At which shear strain between [110] and [001] does the minimum direct gap of ZnS (zinc blende) attain 1.844 eV, within a tolerance of 0.010 eV? This question is addressed by PBEsol calculations in VASP. Runs could be performed exclusively at 0, +2.25, +4.5 and +6.75 %, and no intermediate settings were considered.

A first calculation is made at 0 %, giving 2.087 eV. A result that is too high at the outermost setting leaves only one direction open. The subsequent run therefore used +4.5 %, for which the value was 1.938 eV. From a linear estimate through the last two points, the target is expected near +7.3 %. We therefore run at +6.75 %, the closest available setting, and obtain 1.845 eV. The result agrees with the target of 1.844 eV within the tolerance, which concludes the search.